Calculations with PET-MAD-S 1.6, performed in UPET 0.3.1, are used to determine the strain along [001] under uniaxial stress at which the uniaxial stress of TiPtIr2Si4 (Pm) equals 2.32 GPa to within 0.40 GPa. Within this study, a crystal can be evaluated at -3, -1.5, +1.5 and +3 % only.

The initial setting is -3 %. This gives -3.92 GPa.

So far the value is too low. It is known that more stretching needs more tensile stress. The search therefore moves to +1.5 %, and the result is 2.42 GPa. This is within the tolerance around the target, and no further runs are needed. The search required two runs in total.